### Finding one of the crystals of space group F-43m with the wanted maximum zone-centre phonon frequency without LO shift

The question for this part of the work was which of 12 crystals of space group F-43m reaches a maximum zone-centre phonon frequency without LO shift of 811 cm⁻¹, within 30 cm⁻¹. We answered it with PBEsol calculations in VASP, one candidate after another.

Earlier calculations have already given the mean nearest-neighbour distance for every candidate, and these values are collected in the following table.

| candidate | mean nearest-neighbour distance (Å) |
|---|---|
| Li5SbO | 2.11 |
| CsNaGeF6 | 2.02 |
| Li2ZnIr | 2.56 |
| InAgAu2 | 2.85 |
| NaTlGeF6 | 2.00 |
| SrMgAgN | 2.89 |
| ZnAg2Ge | 2.79 |
| LiMgRhSn | 2.75 |
| CsKMnH6 | 1.96 |
| KHfTiBiO6 | 2.12 |
| Li2TlCd | 2.92 |
| MgAgPdSn | 2.83 |

For crystals of space group F-43m, previous results indicate that the maximum zone-centre phonon frequency without LO shift tends to be lower where the mean nearest-neighbour distance is larger, and the choice of the next candidate followed this trend. The search opened with Li2TlCd, which gave 302 cm⁻¹. As that fell short of the target, Li2ZnIr followed, a crystal with a smaller mean nearest-neighbour distance (2.56 Å), and it gave 436 cm⁻¹. That was lower than wanted, so the search continued with Li5SbO, which has a smaller mean nearest-neighbour distance at 2.11 Å. Its result was 821 cm⁻¹. With this result the sought crystal had been found, and no further candidates were examined.